### Setting the Grüneisen parameter of PbF2 (fluorite) by pressure

Which pressure gives PbF2 (fluorite) a Grüneisen parameter of 1.44? A deviation of up to 0.05 is accepted. The Grüneisen parameter is calculated with PBEsol in Quantum ESPRESSO. The available settings are 5, 10, 15 and 20 GPa. No others can be computed.

The first setting tried is 20 GPa. It yields 0.80.

The value from the first run is too low. That run used an extreme setting, so every remaining setting lies on one side. We try 15 GPa next and get 1.15.

A straight line through the last two runs reaches the target near 10.9 GPa. The nearest available setting is 10 GPa, which gives 1.46.

The target is 1.44, and this result lies within the tolerance. We stop here.

The table lists all runs in the order they were made.

\begin{tabular}{lr}
\hline
pressure (GPa) & Grüneisen parameter at 300 K \\
\hline
20 & 0.80 \\
15 & 1.15 \\
10 & 1.46 \\
\hline
\end{tabular}